## Biaxial strain in the (110) plane as a control on the static permittivity of Ba2SnO4 (I4/mmm)

This search looks for the biaxial strain in the (110) plane that brings the static permittivity of Ba2SnO4 (I4/mmm) to 19.1 within 0.2. All runs use PBEsol in VASP 6.6.1. The available settings were limited to -3, -1.5, 0, +1.5 and +3 %.

The search begins at 0 %, with a result of 19.9.

A second run at +1.5 % is needed, because the value is too high and one point alone does not show the direction. It gives 21.5.

Moving the wrong way, the value drifted from the target, so the search turns to -1.5 %, which gives 19.0.

With this value inside the tolerance, the search stops after three runs.